## A search over pressure for a target volume per atom in HfNbN2 (P-6m2)

At which pressure does HfNbN2 (P-6m2) reach a volume per atom of 10.41 Å³, within 0.02 Å³? We determine this by PBEsol calculations with GPAW 26.7.0. Each run must use one of the settings 0, 5, 10 and 15 GPa. Other settings are not available.

We begin with 0 GPa, which yields 10.89 Å³.

Known from physics: pressure lowers the volume per atom. With the current value too high, the search moves to 5 GPa and obtains 10.72 Å³.

A straight line through the two latest points gives about 14.1 GPa. We run the nearest available setting, 15 GPa, and get 10.42 Å³.

The target is reached within the tolerance after three runs, and the search is complete.